Target: a phonon-limited hole mobility at 300 K in the strained plane of 65.23 cm²/(V s) ± 1.00 cm²/(V s) for GaN (wurtzite), by adjusting the biaxial strain in the (0001) plane. Calculations: PBEsol, Quantum ESPRESSO. Mobilities combine HSE06 bands (VASP) with GGA electron–phonon couplings (Quantum ESPRESSO). Settings available for runs: -2.25, -1.5, -0.75 and 0 %. Intermediate values are not covered.

At -2.25 %, the calculation gives 87.00 cm²/(V s). -0.75 % is tried next and gives 78.89 cm²/(V s). It was the only direction left, because the first run used an extreme setting and its value was too high. Still short of the target, so we continue in the same direction to 0 % and get 65.01 cm²/(V s). This meets the target of 65.23 cm²/(V s) within tolerance, and the search ends after three runs in total.